**ZnTe (zinc blende): locating a target ionisation energy as a function of thickness of a film with (110) faces**

This search addresses the thickness of a film with (110) faces at which ZnTe (zinc blende) attains an ionisation energy of 5.687 eV (tolerance 0.001 eV), using VASP at the HSE06 level. The crystal structures were not relaxed in these calculations but taken from a prior relaxation with PBEsol. Calculations were restricted to 4.3, 6.4, 8.6 and 10.7 Å.

The first run, at 4.3 Å, gives 5.844 eV. The value from the first run at an extreme setting was found to be too high, which left settings on one side only. 6.4 Å was taken next and gave 5.689 eV. The previous step brought the value closer to the target without reaching it. Continuing to 10.7 Å gives 5.649 eV. The target is bracketed by the runs at 6.4 Å and 10.7 Å. An intermediate setting, 8.6 Å, gives 5.686 eV. With this value, the target of 5.687 eV is reached within the tolerance after four runs, and the search was stopped.

A complete list of the runs, in order of execution, is provided in the following table.

<table>
<tr><th>thickness (Å)</th><th>ionisation energy (eV)</th></tr>
<tr><td>4.3</td><td>5.844</td></tr>
<tr><td>6.4</td><td>5.689</td></tr>
<tr><td>10.7</td><td>5.649</td></tr>
<tr><td>8.6</td><td>5.686</td></tr>
</table>